**Finding the share of In replaced by Al that gives InS (Pnnm) its wanted Debye temperature**

At which share of In replaced by Al does the Debye temperature of InS (Pnnm) reach 320.2 K, within 5.0 K? Calculations with PBEsol in VASP answer this. The available runs use 0, 25, 50, 75 and 100 %, and nothing lies in between.

We start at 75 % and obtain 300.7 K.

The value is too low, but one run cannot tell us the direction. So we try 50 % and obtain 280.6 K.

From a straight line through the last two points, the target lies at about 99 %. The nearest setting, 100 %, gives 316.8 K.

This lies within the tolerance, so the search stops after three runs.

The next table sums up the runs in the order in which the text describes them.

| share replaced (%) | elastic Debye temperature (K) |
|---|---|
| 75 | 300.7 |
| 50 | 280.6 |
| 100 | 316.8 |